# Tuning the mean nearest-neighbour distance of CuScO2 (R-3m) through the share of Sc replaced by Y

The question addressed by these MACE-MPA-0 calculations in MACE is at which share of Sc replaced by Y the mean nearest-neighbour distance of CuScO2 (R-3m) equals 1.9146 Å, within a tolerance of 0.0020 Å. Runs can be performed at 0, 33.3, 66.7 and 100 %, and at no settings in between.

A first calculation at 66.7 % returns 1.9425 Å.

The first value lies above the target, but with only one point the direction is unclear. A second run at 33.3 % gives 1.9298 Å.

Since the change was in the right direction but too small, the next calculation goes further, to 0 %, and gives 1.9149 Å.

This is within the tolerance of the target, so the search ends here.

The following table gathers every run from the preceding description, in chronological order.

| share replaced (%) | mean nearest-neighbour distance (Å) |
|---|---|
| 66.7 | 1.9425 |
| 33.3 | 1.9298 |
| 0 | 1.9149 |